### Search for a given minimum optical phonon frequency among crystals of the CdI2 type

To find which of 10 crystals of the CdI2 type came to a minimum optical phonon frequency of 104.17 cm⁻¹, within 5.00 cm⁻¹, candidates were calculated singly in SIESTA 5.4.2 with LDA.

The following table lists the mean nearest-neighbour distance of every candidate, as obtained in earlier calculations.

| candidate | mean nearest-neighbour distance (Å) |
|---|---|
| NbS2 | 2.454 |
| NbTe2 | 2.782 |
| Co2Ir | 2.445 |
| TiTe2 | 2.731 |
| TaO2 | 2.049 |
| NiTe2 | 2.564 |
| TaS2 | 2.442 |
| Nb2N | 2.146 |
| VSe2 | 2.458 |
| TaSe2 | 2.577 |

Earlier results for crystals of the CdI2 type showed that those with a larger mean nearest-neighbour distance mostly had a lower minimum optical phonon frequency, and this guided the choice of candidates.

The calculation for TaS2, the starting candidate, gave 228.43 cm⁻¹. The value lay above the target, so TiTe2, with a larger mean nearest-neighbour distance (2.731 Å), followed. It gave 103.52 cm⁻¹. With this result the crystal sought was found, and no further candidates were calculated.